Among 8 crystals with the cubic perovskite structure, one with a lattice parameter a of 3.85 Å, within 0.01 Å, is sought. Candidates are calculated one at a time with LDA in SIESTA. Each candidate comes with a known mean atomic mass:

```
candidate  mean atomic mass (u)
BaSiO3                     42.7
KMgF3                      24.1
LiNbO3                     29.6
CaSnO3                     41.4
PbSbO3                     75.4
ZnTlF3                     65.4
NaMgF3                     20.9
RbMgF3                     33.4
```

Earlier results for crystals with the cubic perovskite structure show that those with a higher mean atomic mass mostly have a larger lattice parameter a, and this guides the choice.

The first calculation, for RbMgF3, gives 3.98 Å. That lies above the target. Choosing a lower mean atomic mass leads to NaMgF3, at 20.9 u, which gives 3.85 Å. It is therefore the crystal that was sought, and no further candidates need checking.